The thickness of a film with (001) faces is sought at which the mean nearest-neighbour distance of Pt (fcc) comes to 2.7787 Å (tolerance 0.0020 Å). Method: PET-OMat-S in UPET 0.3.1. Runs can be made at 3.9, 7.8, 11.8 and 15.7 Å only.

The first run, at 7.8 Å, gives 2.7666 Å.

Too low, and one run shows no direction, so a second run follows at 11.8 Å: 2.7799 Å. The result is close enough to 2.7787 Å, so the search is complete after two runs.